## Looking for a target density among crystals that contain nitrogen

The goal: among 14 crystals that contain nitrogen, find a density of 6.8 g/cm³. Within 0.3 g/cm³ is fine. The density comes from PBEsol, run in VASP, candidate by candidate.

For each candidate we already know the mean atomic mass. Here it is:

| candidate | mean atomic mass (u) |
|---|---|
| TaVN2 (P321) | 65 |
| PdCN2 (P6_3/mmc) | 37 |
| ZrNb4N5 (C2/m) | 53 |
| Nb2Cr2CN (P4mm) | 53 |
| Y2ScN3 (P-3m1) | 44 |
| Al2Ga3InN6 (R3) | 38 |
| Ga5BP2N4 (P3m1) | 40 |
| LiH2N (Fddd) | 6 |
| HfW3C2N2 (Pmm2) | 98 |
| VCr2WN4 (P3m1) | 49 |
| In3SbN2 (P3m1) | 82 |
| In4PN3 (Pmm2) | 67 |
| TiNbCN (Cm) | 42 |
| Si5SnN8 (I-4) | 27 |

Earlier results for crystals that contain nitrogen show a pattern. Those with a higher mean atomic mass mostly have a higher density. We use that to pick the next candidate.

1. First candidate: Ga5BP2N4. Result: 5.2 g/cm³.
2. That's below the target. We go for a higher mean atomic mass: ZrNb4N5, with 53 u. Result: 8.2 g/cm³.
3. Put a straight line through the last two results. It puts the target at a mean atomic mass of about 47 u. Of those left, VCr2WN4 comes closest, at 49 u. It gives 9.5 g/cm³.
4. That's the wrong way for VCr2WN4, even though the rule of thumb said otherwise. So the mean atomic mass isn't everything. The search goes on. Since the value is above the target, TiNbCN follows, its mean atomic mass of 42 u being lower. It returns 6.8 g/cm³.

Good. This is the crystal we wanted.